Which of 15 crystals of space group R-3m has an elastic constant C33 of 240 GPa, within 8 GPa? To find out, we calculate the elastic constant C33 with PET-MAD-S 1.6 in UPET, one candidate at a time.

The volume per atom of every candidate is known from previous calculations. Here they are:

| candidate | volume per atom (Å³) |
|---|---|
| ZnAl4Pd | 17.3 |
| TiNbSi2 | 16.4 |
| MgIn2As2 | 24.8 |
| Zn4GaAgOs2 | 14.1 |
| Zn6AsP3 | 18.5 |
| TiTaSi2 | 16.5 |
| Zr3PtS8 | 22.9 |
| Ca6As3P | 31.8 |
| NaAgF2 | 13.3 |
| ScAl2GaN4 | 9.2 |
| SiGe | 21.4 |
| TiVSi2 | 15.2 |
| Na3LiI4 | 31.5 |
| NaLiCo2O4 | 8.6 |
| BaSr4Al9 | 25.7 |

Earlier results for crystals of space group R-3m offer a useful guide: those with a larger volume per atom mostly have a lower elastic constant C33.

Our first calculation, for SiGe, gives 155 GPa. That is too low, so the next pick has a smaller volume per atom: TiTaSi2, at 16.5 Å³. It gives 167 GPa. The result is below the target, so we turn to a crystal with a smaller volume per atom, namely NaAgF2 (13.3 Å³), which gives 112 GPa. With NaAgF2, the value moved away from the target rather than toward it. The volume per atom is a guide, not the whole answer, so we carry on. Since the value falls short, we look for a smaller volume per atom and choose NaLiCo2O4, with 8.6 Å³. Its result is 237 GPa. That matches the target of 240 GPa, so this crystal is the one the search was after.